Locating a crystal with a set minimum direct gap among crystals that contain zinc

Among 10 crystals that contain zinc, a minimum direct gap of 5.207 eV, within 0.200 eV, is sought. Each candidate is calculated in turn with HSE06 in VASP 6.6.1. Geometries come from a prior relaxation with PBEsol. The mean atomic mass of each candidate is already known:

\begin{tabular}{lrr}
\hline
candidate & structure & mean atomic mass (u) \\
\hline
Zn2NCl & Pna2\_1 & 45 \\
TiZnGaIr & F-43m & 94 \\
Mg3ZnGe2O8 & R-3m & 29 \\
Mg3ZnSi2O8 & R-3m & 23 \\
Mg3ZnSn2O8 & R-3m & 36 \\
HfZnN2 & I4\_1/amd & 68 \\
ScZnInO4 & R3m & 41 \\
Zn4Te2SeS & P-42m & 78 \\
Zn2HgTeS2 & P3m1 & 87 \\
MgZnTe2 & P-4m2 & 86 \\
\hline
\end{tabular}

Among crystals that contain zinc, those with a higher mean atomic mass have mostly had a smaller minimum direct gap in earlier results, and the search uses this. The search starts with Zn4Te2SeS, which gives 1.952 eV. The value falls short of the target, so the next candidate has a lower mean atomic mass. Mg3ZnSi2O8, at 23 u, gives 5.614 eV. The last two results, joined by a straight line, suggest a mean atomic mass of about 29 u. The nearest candidate still available is Mg3ZnGe2O8 at 29 u. It gives 4.186 eV. The search found no match. By the results and the search rule, the wanted crystal should have a mean atomic mass from 23 u to 29 u, and no untried candidate lies in that range. The closest result was 5.614 eV, for Mg3ZnSi2O8.